Among 11 crystals that contain sulfur, I searched for one whose cohesive energy is 3.86 eV/atom to within 0.05 eV/atom. Each candidate was calculated separately with AFQMC in the unnamed code. Structural relaxation was done separately, with r2SCAN, before these runs. The candidates and their known mean atomic mass are as follows.

```
candidate  structure  mean atomic mass (u)
InPSe2S2          C2                    61
SiS2          rutile                    31
Be2AlCuS4      I-42m                    30
LiCSN            R3m                    16
AlCuS2          R-3m                    39
CuCSN            R3m                    30
ZnCdSeS         Pmm2                    72
Ga2S3           Imm2                    47
AuCSN            R3m                    64
Be2GaCuS4      I-42m                    35
AlPSe2S2          C2                    47
```

Earlier results for crystals that contain sulfur show that those with a higher mean atomic mass mostly have a lower cohesive energy. I use this to guide the choice. I started with LiCSN and obtained 4.68 eV/atom. Since the value exceeds the target, I took AlCuS2, whose mean atomic mass is higher at 39 u. The result was 4.22 eV/atom. Linear estimate: mean atomic mass of about 57 u. Nearest remaining candidate: InPSe2S2, 61 u. Result: 3.30 eV/atom. Since the value falls short of the target, I took Ga2S3, whose mean atomic mass is lower at 47 u. The result was 3.83 eV/atom. With this result inside the tolerance, I have found the crystal, after four runs.